Target strain normal to the plane for CaMg2Sb2 (P-3m1), varying the biaxial strain in the (0001) plane

Target: a strain normal to the plane of −0.468 % for CaMg2Sb2 (P-3m1), within 0.100 %, to be reached by adjusting the biaxial strain in the (0001) plane. Runs use PBEsol in VASP 6.6.1. Possible settings: -1.5, -0.75, +0.75 and +1.5 % only.

The first run, at −1.5 %, gives 1.006 %.
A crystal that is stretched in a plane usually gets thinner across it. With the current value too high, that points to −0.75 %, which gives 0.503 %.
Following a straight line through the last two runs, about +0.70 % should hit the target. At +0.75 %, the nearest setting available, the result is −0.503 %.
The search ends with this run, as the result lies within the tolerance.